For AlN (rock salt), the share of Al replaced by Ti was sought at which the Debye temperature equalled 1018.2 K to within 10.0 K. The runs used PBEsol in VASP. Only the settings 0, 25, 50, 75 and 100 % were available for the runs.

A first calculation was made at 25 %. The result was 1087.1 K.
As the value exceeded the target and one run could not show the direction, a second run was made at 75 %. It returned 971.0 K.
A linear estimate from the last two runs put the target at about 55 %, so the next run was made at the nearest available setting, 50 %. It gave 1012.6 K.
With the result within the tolerance around the target of 1018.2 K, the search was complete after three runs.